Calculations with PBEsol, performed in SIESTA, were used to establish at which biaxial strain in the (100) plane the density of CuW (P4/nmm) came to 14.984 g/cm³ within a tolerance of 0.020 g/cm³. The calculations were restricted to -1.6, -0.8, 0, +0.8 and +1.6 %, and no other settings were available.

The initial setting was +0.8 %, for which 14.710 g/cm³ was obtained. The current value was too low, and because stretching a crystal usually lowers its density, the search turned to the side this implied. At 0 % the result was 14.815 g/cm³.

From a linear estimate based on the last two runs, the target was expected at about -1.29 %. The next run, at -1.6 %, gave 14.996 g/cm³. As this was within the tolerance, the search stopped at that point.

The table below lists each of these runs in the order in which it was performed.

```
strain (%)	density (g/cm³)
0.8	14.710
0	14.815
-1.6	14.996
```